At what biaxial strain in the (100) plane is the volume per atom of Hf2TiSiO8 (Cmm2) equal to 11.004 Å³, within 0.040 Å³? PBE calculations in Quantum ESPRESSO give the answer. The available settings are -2, -1, 0, +1 and +2 %, and no others can be run.

The search starts at +1 %, with a result of 11.221 Å³. So far the result is too high. Because stretching a crystal usually gives it more volume, the search moves to 0 %, which gives 11.030 Å³. This meets the target of 11.004 Å³ within the tolerance, and the search ends after two runs.